At which pressure does Si2GeSn3N8 (Cm) attain a band gap of 1.473 eV, to within 0.009 eV? This was determined from LDA calculations performed with CP2K. Calculations are available only at the following settings: 0, 2.5, 5 and 10 GPa.

An initial calculation at 10 GPa yields 1.598 eV.

Since the initial calculation was performed at the extreme setting and already exceeded the target, the search could continue in one direction only. The setting 2.5 GPa was examined next and yielded 1.473 eV. This lies within the tolerance of the target value, and the search therefore stops here.